# Searching among films with (10-10) faces for a crystal with a chosen ionisation energy

Target for this search: an ionisation energy of 7.2 eV, within 0.1 eV, among 13 films with (10-10) faces. Candidates are calculated in turn with PBE0@PBE in GPAW 26.7.0. As input, the calculations used structures previously relaxed with PBE. From earlier calculations, band gap is already known for each candidate:

```
candidate,crystal structure,film,band gap (eV)
AlP(10-10),wurtzite,16.8 Å,3.23
Al2GaB3P3N3(10-10),P31m,14.3 Å,2.80
Zn3TeSe2(10-10),–,"10 Å, Te at the surface",2.65
Rb2SnF6(10-10),P-3m1,21.4 Å,8.20
AlGa5N6(10-10),P31m,14.4 Å,3.90
ZnS(10-10),wurtzite,16.7 Å,4.03
C(10-10),P6_3/mmc,"17.4 Å, H-capped",3.22
SiGe(10-10),wurtzite,"6.8 Å, H-capped",2.31
ZnSe(10-10),–,"10 Å, Se at the surface",3.35
MgZnSe2(10-10),P6_3mc,7.2 Å,3.49
Al4InN5(10-10),–,"14 Å, In at the surface",2.43
BN(10-10),wurtzite,8.8 Å,5.92
ZnTe(10-10),wurtzite,3.8 Å,3.66
```

In earlier results for films with (10-10) faces, band gap and ionisation energy mostly rise together: a larger band gap goes with a higher ionisation energy. This guides the choice.

The search begins with ZnSe(10-10), which gives 6.8 eV.

Too low. Next is AlGa5N6(10-10), whose band gap of 3.90 eV is larger, with a result of 7.2 eV.

The search is complete after two runs, since this crystal meets the target.